### Crystals that contain gallium: search by bulk modulus

Among 10 crystals that contain gallium, one with a bulk modulus of 82.31 GPa (tolerance 1.00 GPa) is wanted. Candidates are calculated singly with PBEsol in the unnamed code. Known values of formation energy from earlier calculations are collected here for all candidates.

| candidate | structure | formation energy (eV/atom) |
|---|---|---|
| GaIn2Bi3 | I-4m2 | 0.06 |
| Ga2InP3 | I-4m2 | −0.32 |
| GaIn4Sb3As2 | Cm | −0.11 |
| Ga2AgAsSe2 | I-4m2 | −0.36 |
| Ga4In4BiSb3As4 | R3m | −0.13 |
| GaInSb2 | P-4m2 | −0.08 |
| Al3Ga2InP6 | P3m1 | −0.44 |
| Al3GaSbAs2P | Cm | −0.33 |
| Ga2In4As3P3 | P3m1 | −0.22 |
| Ga6Sb3AsP2 | Pmm2 | −0.19 |

In earlier results for crystals that contain gallium, the bulk modulus is mostly lower where the formation energy is higher. The search relies on this within these crystals.

1. We start with Ga6Sb3AsP2. Its bulk modulus comes out as 63.28 GPa.
2. Too low. The next candidate, Ga2AgAsSe2, has a lower formation energy of −0.36 eV/atom and gives 62.26 GPa.
3. This runs against the rule of thumb. The result for Ga2AgAsSe2 lies further from the target, so the formation energy does not tell the whole story. Since the value is too low, we choose Al3Ga2InP6, whose formation energy is lower at −0.44 eV/atom. The result is 81.93 GPa.

It is the crystal that was looked for, found after three runs.